**Adjusting the strain along [110] under uniaxial stress until CuAgSn (I4/mmm) has the wanted volume per atom**

I search for the strain along [110] under uniaxial stress that gives CuAgSn (I4/mmm) a volume per atom of 19.11 Å³, within 0.02 Å³. The runs use PBE in VASP. The available runs cover -2.4, -1.2, 0, +1.2 and +2.4 %, with nothing in between.

Starting at 0 %, I get a value of 19.03 Å³. So far the value comes out too low. I choose +1.2 % next because stretching a crystal usually gives it more volume, and it gives 19.12 Å³. This meets the target 19.11 Å³ within the tolerance, so no further runs are needed.